The question here is what strain along [0001] under uniaxial stress brings the minimum optical phonon frequency of HfN (NiAs type) to 136.3 cm⁻¹, within 0.4 cm⁻¹. Runs with PET-MAD-S 1.6 in UPET are used to find it. Within this data set, results can only be looked up at -1.6, -0.8, 0, +0.8 and +1.6 %.

Starting at 0 %, the calculation gives 131.8 cm⁻¹. Since the value is too low and the direction is not yet known, a second run is made at +0.8 %. The result is 129.3 cm⁻¹. The last two runs define a straight line that meets the target at about −1.44 %. The nearest setting available is −1.6 %, where the calculation gives 136.5 cm⁻¹. This is within the tolerance, and the search ends after three runs.